# Which of the crystals that contain zinc has the required formation energy

Target: a formation energy of −2.4420 eV/atom, within 0.0500 eV/atom, among 14 crystals that contain zinc. Candidates were calculated one by one with PBEsol in GPAW.

Each candidate's mean atomic mass, already known, is given below.

```
candidate      structure  mean atomic mass (u)
ZnCd3Te4            Cmmm                   114
MgZnSiO4      I2_12_12_1                    26
MgZn4Hg3S8            Pm                    72
K2ZnCdAs2          P-6m2                    68
ScZnGe             P-62m                    61
CaLiZn2            F-43m                    44
ZnO            rock salt                    41
ZnHgSiSe4            I-4                    87
ZnInCdCuS4           I-4                    61
Mg4Zn2CdHgS8          Cm                    50
Zn3HgSe2S2          P3m1                    77
MgZnTe2             P3m1                    86
ZnIr2B2           I4/mmm                    94
Zn4Pb4Te5S3         P3m1                   114
```

The choice is guided by earlier results for crystals that contain zinc: in these, a higher mean atomic mass usually comes with a higher formation energy. We began with ZnHgSiSe4, which gives −0.4209 eV/atom. That is too high, so next is a crystal with a lower mean atomic mass: MgZnSiO4, at 26 u. It gives −2.4172 eV/atom. So this is the one, and the search is complete after two runs.